The aim is to identify which of 10 films that contain carbon has a work function of 4.430 eV, within 0.050 eV. The work function is calculated for one candidate at a time with PBEsol in VASP 6.6.1. The following values of mean nearest-neighbour distance were taken from earlier calculations on the candidates.

```
candidate         crystal structure                    film  mean nearest-neighbour distance (Å)
Ta2Nb2Mo2C3(001)               C2/m                   7.0 Å                                 2.13
TaSiC2(11-20)                   R3m                   4.8 Å                                 1.89
LiC6(10-10)                  P6/mmm                   7.5 Å                                 1.49
Si2Ge2SnC(100)                 Imm2                   5.4 Å                                 2.17
Ti3Si2C(100)                      –  10 Å, C at the surface                                 2.23
TaNbC2(11-20)                 P-6m2                   7.6 Å                                 2.13
Hf3C2N(001)                    Immm                  19.4 Å                                 2.24
Ta3V2C5(001)                      –  11 Å, V at the surface                                 2.10
Ga4C3(11-20)                   R-3m                   5.1 Å                                 1.96
HfTaCN(11-20)                   R3m                   9.5 Å                                 2.14
```

For films that contain carbon, earlier results indicate that the work function is mostly smaller where the mean nearest-neighbour distance is larger. The candidates are chosen on this basis.

1. A first calculation for TaNbC2(11-20) gave a work function of 3.883 eV.
2. As the last result is too low, Ga4C3(11-20), with a smaller mean nearest-neighbour distance (1.96 Å), was calculated next and gave 4.437 eV.

With this result inside the tolerance, the search among the crystals was concluded after two runs.